### NiCu7 (C2/m): setting volume per atom by biaxial strain in the (001) plane

Target for NiCu7 (C2/m): volume per atom of 11.934 Å³, tolerance 0.030 Å³. The setting varied is biaxial strain in the (001) plane. Calculations use EAM in LAMMPS. We can compute at -1.2, 0, +1.2 and +2.4 %, and at no setting in between.

The starting run, at 0 %, yields 11.770 Å³. As stretching a crystal usually gives it more volume, a value that is too low calls for a step toward +2.4 %. That run gives 12.125 Å³. The last two runs put the target at about +1.1 % on a straight line. The closest setting, +1.2 %, gives 11.951 Å³. Close enough to the target of 11.934 Å³. Search finished.